At what share of Cr replaced by Al does the volume per atom of Cr2CdS4 (spinel) reach 19.215 Å³, to within 0.004 Å³? We answer this with calculations using r2SCAN+rVV10 in the unnamed plane-wave code. The set of available settings is limited to 0, 25, 50, 75 and 100 %.

The first run, at 75 %, gives 19.289 Å³. The value is too high. A second run, at 50 %, is needed to see which direction helps, and it gives 19.252 Å³. A straight line through the last two runs reaches the target at about 25 %. The nearest available setting is 25 %, which gives 19.223 Å³. The last step went in the right direction but not far enough, so the next run is at 0 %. It gives 19.204 Å³. Between 0 % and 25 % the result passes through 19.215 Å³, but neither setting gives a value within the tolerance. The nearer one is 25 %, with 19.223 Å³. On a straight line between the two results, the target would sit at approximately 14 %.